Finding the biaxial strain in the (11-20) plane that gives Ti3Co7Mo3 (R3m) a chosen density

The question for Ti3Co7Mo3 (R3m) is at which biaxial strain in the (11-20) plane its density reaches 8.64 g/cm³, within 0.02 g/cm³. We answer it with r2SCAN+rVV10 calculations in the unnamed plane-wave code. It is worth keeping in mind that the runs are limited to a fixed set of settings, namely -1.5, -0.75, 0, +0.75 and +1.5 %.

At 0 %, the starting point, the result is 8.71 g/cm³. Our current result is too high. We know from physics that stretching a crystal usually lowers its density. This points to +0.75 % as the next setting, and the calculation gives 8.63 g/cm³.

Since this lies within the tolerance, no further runs are needed. In total the search took two runs. Between the runs, an interpolation places the exact value of 8.64 g/cm³ at about +0.656 %.